# Finding a target band gap among crystals that contain selenium

You wanted to know which of the 10 crystals that contain selenium has a band gap of 1.755 eV, within 0.060 eV. Since the band gap has to be calculated for one candidate at a time, I ran them one after another with LDA in PySCF. The table below lists the mean atomic mass of each candidate, which was already known.

| candidate | mean atomic mass (u) |
|---|---|
| Ag2Se (Pn-3m) | 98 |
| Pb3TeSeS (P3m1) | 143 |
| Pb4Te2SeS (C2/m) | 149 |
| PdPtSe2S2 (P2_1/c) | 87 |
| Hg2GeSe4 (Aem2) | 113 |
| Hg2GeSe4 (Ama2) | 113 |
| AlCu2BSe4 (I-4) | 60 |
| Ge3TeSeS (P3m1) | 76 |
| K2Se (P6_3/mmc) | 52 |
| Hg2GeSe4 (I-42m) | 113 |

Since earlier results for crystals that contain selenium show that a higher mean atomic mass mostly comes with a smaller band gap, I let this guide the choice.

To begin with I took Hg2GeSe4 (I-42m), which gave 0.414 eV. Being too low, the result pointed to a crystal with a lower mean atomic mass. That was K2Se, at 52 u, with a result of 1.759 eV. This is therefore the crystal the search was meant to find, reached after two runs.